At which share of Si replaced by Ti does the static permittivity of SiO2 (P3_121) come to 8.5, within 0.2? Calculations with PBE in VASP are used to answer this. The available settings are limited to 0, 33.3, 66.7 and 100 %.

Starting at 66.7 %, the result is 6.8. This is below the target, and one run does not show which direction raises it, so a second run is made at 33.3 %. It gives 5.5.

The last step went the wrong way, so the next run is at 100 %, on the other side. It gives 8.5. This is within the tolerance, and the search ends here.